# Matching a target effective electron mass within crystals that contain niobium

The aim is to find, among 13 crystals that contain niobium, a crystal with an effective electron mass of 2.0 mₑ, to within 0.1 mₑ. Each candidate is calculated in turn with PBE in SIESTA. I start from the band gaps of the candidates, which earlier calculations provide:

\begin{tabular}{lr}
\hline
candidate & band gap (eV) \\
\hline
TaNbB2O8 (I-4m2) & 2.783 \\
KNaTaNbO6 (R3m) & 2.063 \\
NbSbO5 (Cc) & 1.708 \\
Li2NbBiO6 (R-3) & 0.906 \\
Li16Nb2N8O (R-3) & 3.464 \\
NbAlCd2S6 (R3) & 1.052 \\
Y2TaNbO8 (C2) & 3.580 \\
Li2NbPO6 (R3) & 3.090 \\
Na3NbO8 (I-42m) & 2.691 \\
NaNbSO2 (P4/mmm) & 0.815 \\
Sc2TaNbO8 (P2) & 3.516 \\
NbAsO4 (Pmn2\_1) & 2.780 \\
Na2TaNbO6 (R3m) & 2.122 \\
\hline
\end{tabular}

I rely on a trend from earlier results for crystals that contain niobium: those whose band gap is larger mostly have an effective electron mass that is larger.

1. I start with Na2TaNbO6, which gives 0.5 mₑ.
2. That is too low, so I turn to a crystal with a larger band gap: Li16Nb2N8O, at 3.464 eV. It gives 1.1 mₑ.
3. Too low. I pick Y2TaNbO8, with a larger band gap of 3.580 eV, and get 3.1 mₑ.
4. Too high. I pick Sc2TaNbO8, with a smaller band gap of 3.516 eV, and get 2.0 mₑ.

The result is close enough to 2.0 mₑ. I take this crystal as the answer.